## Tuning the ionisation energy of InSe (single layer) through the biaxial strain in its plane

To find the biaxial strain in its plane at which InSe (single layer) attains an ionisation energy of 6.02 eV, within 0.01 eV, we performed a series of PBE calculations with Quantum ESPRESSO. Since runs are possible only at -1.5, -0.75, 0, +0.75 and +1.5 %, the answer is restricted to these values.

The first calculation, at 0 %, gives 5.95 eV.

Being too low, this result called for a second run to establish the direction of change. At −1.5 %, we obtain 6.03 eV. This value lies within the tolerance, so the search was complete after two runs.